The question is at which strain along [0001] under uniaxial stress the maximum zone-centre phonon frequency without LO shift of Al2In3BN6 (P31m) reaches 893.95 cm⁻¹, within 2.00 cm⁻¹. It is answered by PBE calculations in VASP. Only the settings -0.5, 0, +0.5 and +1 % can be used for the runs.

At +1 %, a value of 867.47 cm⁻¹ is found in the first run.

Too low a value was returned by the first run, made at an extreme setting. This left settings on a single side, of which 0 % was taken next. It gave 892.69 cm⁻¹.

With this, the target of 893.95 cm⁻¹ is met within the tolerance, and the search is ended.